# Volume per atom of Zn2TeSe (R3m) versus strain along [0001] under uniaxial stress: search for a target value

For Zn2TeSe (R3m), the strain along [0001] under uniaxial stress giving a volume per atom of 24.92 Å³ (within 0.03 Å³) is determined by PBEsol calculations in VASP 6.6.1. Results can be obtained for -2, -1, 0, +1 and +2 %, but not for intermediate or other settings.

Starting at +2 %, the result is 25.41 Å³.

The value so far is too high. Since stretching a crystal usually gives it more volume, the next setting is +1 %, which gives 25.28 Å³.

A linear estimate from the last two runs gives about −1.8 %. The closest setting available is −2 %, which yields 24.90 Å³.

This satisfies the target within tolerance, and the search ends.